### Progress report: searching crystals that contain nitrogen for a chosen maximum zone-centre phonon frequency without LO shift

This search covers 12 crystals that contain nitrogen. The aim is a maximum zone-centre phonon frequency without LO shift of 452.0 cm⁻¹, with a tolerance of 10.0 cm⁻¹, and the maximum zone-centre phonon frequency without LO shift is computed with PET-MAD-S 1.6 in UPET for one candidate at a time.

Below are the values of mean nearest-neighbour distance for all candidates, as obtained in earlier calculations.

| candidate | mean nearest-neighbour distance (Å) |
|---|---|
| Sn2SN2 (P6_3/mmc) | 2.258 |
| HfNb2Mo3N6 (P3m1) | 2.205 |
| Zr3CN (R-3) | 2.274 |
| AlIn2As2N (Imm2) | 2.332 |
| TiTaNb2N4 (R3m) | 2.152 |
| Ta2NbN3 (Imm2) | 2.212 |
| AlGaAsN (Pc) | 2.021 |
| Ti2Mo2CN (Imm2) | 2.035 |
| YAlGa2N4 (Pm) | 1.941 |
| Ga3AsPN (Imm2) | 2.212 |
| Zr4HfN5 (R-3m) | 2.280 |
| Ga4Sb3As2N3 (Cm) | 2.158 |

A useful guide comes from earlier results for crystals that contain nitrogen: where the mean nearest-neighbour distance is larger, the maximum zone-centre phonon frequency without LO shift is mostly lower. For the first candidate, Sn2SN2, the result is 602.3 cm⁻¹. The target lies lower, so we went to a crystal with a larger mean nearest-neighbour distance: AlIn2As2N, at 2.332 Å, which gives 445.6 cm⁻¹. With this value inside the tolerance, the search is complete and this crystal is the answer.